The aim is to find which of 11 crystals that contain sulfur has a formation energy of -0.6678 eV/atom, within 0.0400 eV/atom, calculating one candidate at a time with PBEsol in the unnamed plane-wave code. Known values of mean atomic mass for the candidates are collected below.

```
candidate,mean atomic mass (u)
NbAsS4 (I-4),49.34
Sn4Te2SeS (P2/m),105.13
TiZnCu2Se2S2 (Fmm2),57.80
AlAgS2 (I-42d),49.74
Mg4CdS5 (R3m),36.99
Pt2TeSe2S (Cm),117.96
Al2GaAg3S6 (P31m),53.30
Mg8TeSe4S3 (R-3m),45.88
Cd4HgS5 (Imm2),81.05
HgSO4 (Pmn2_1),49.44
HgSnPb2S4 (P2/m),107.74
```

The choice of candidates draws on earlier results for crystals that contain sulfur, in which those with a higher mean atomic mass mostly show a higher formation energy.

Starting with Pt2TeSe2S, the calculation gives -0.3884 eV/atom. Since the result is above the target, Sn4Te2SeS is chosen next for its lower mean atomic mass of 105.13 u. Its result is -0.3618 eV/atom. Against the rule of thumb, Sn4Te2SeS lands further from the target, which shows that mean atomic mass alone does not decide. The search continues. Since the result is above the target, Cd4HgS5 is chosen next for its lower mean atomic mass of 81.05 u. Its result is -0.5537 eV/atom. From the last two results, a straight line points to a mean atomic mass of about 66.73 u. Closest to that is TiZnCu2Se2S2, with 57.80 u, which gives -0.6612 eV/atom. Here the result is within the tolerance around the target -0.6678 eV/atom, so this is the crystal sought.